I look among 12 crystals with the Heusler structure for one with a maximum atomic spin moment of 3.37 μB, to within 0.10 μB. Each candidate is calculated in turn with WC in GPAW. For each candidate the mean nearest-neighbour distance is already known from earlier calculations, as follows.

```
candidate	mean nearest-neighbour distance (Å)
MnAlCo2	2.445
MnFe2Si	2.402
MnNi2Sn	2.585
MnGaPd2	2.648
MnGaNi2	2.483
MnNi2Sb	2.588
AlFe2Mo	2.513
MnCo2Ge	2.458
CrAlFe2	2.434
TiAlFe2	2.502
MnGaPt2	2.665
VFe2Si	2.419
```

Among crystals with the Heusler structure, a larger mean nearest-neighbour distance has mostly gone with a larger maximum atomic spin moment in earlier results, so I let the mean nearest-neighbour distance guide my choice. I start with MnCo2Ge: 2.91 μB. That is below the target. I move to a larger mean nearest-neighbour distance and take MnGaNi2 (2.483 Å), which gives 3.19 μB. Taking the last two results as a straight line, the target lies at a mean nearest-neighbour distance near 2.499 Å, so I calculate TiAlFe2 (2.502 Å) next: 0.57 μB. For TiAlFe2 the value went the wrong way despite its mean nearest-neighbour distance, so the rule of thumb does not hold every time. The search continues. Since the value is too low, I pick MnGaPt2, whose mean nearest-neighbour distance is larger at 2.665 Å. Result: 3.58 μB. A straight line through the last two results puts the target at a mean nearest-neighbour distance of about 2.654 Å. Of the candidates left, MnGaPd2 is nearest (2.648 Å), and it gives 3.65 μB. The result for MnGaPd2 moved away from the target, against the rule of thumb, so mean nearest-neighbour distance is not all that counts. I carry on. Since the value is too high, I pick MnNi2Sb, whose mean nearest-neighbour distance is smaller at 2.588 Å. Result: 3.38 μB. It matches 3.37 μB within the tolerance, so this is the crystal I wanted.